Calculations with PBEsol in the unnamed code are used to find out at which uniaxial strain along x the band gap of TlBiS2 (R-3m) equals 0.07 eV, to within 0.01 eV. Only the settings -3, -2.4, -1.8, -1.2, -0.6 and 0 % can be computed.

At 0 %, the first calculation gives 0.15 eV. With the first run at the edge of the available settings already too high, the search can only continue in one direction. It proceeds to -1.2 %, where the result is 0.13 eV. The last step went the right way but not far enough, so the next run is at -1.8 %, further on. It gives 0.12 eV. The change was in the right direction but too small. Moving further, to -3 %, gives 0.00 eV. From the last two runs, a linear estimate puts the target at about -2.30 %. The run is made at -2.4 %, the nearest available setting, and gives 0.07 eV. This result is within the tolerance, so the search ends here.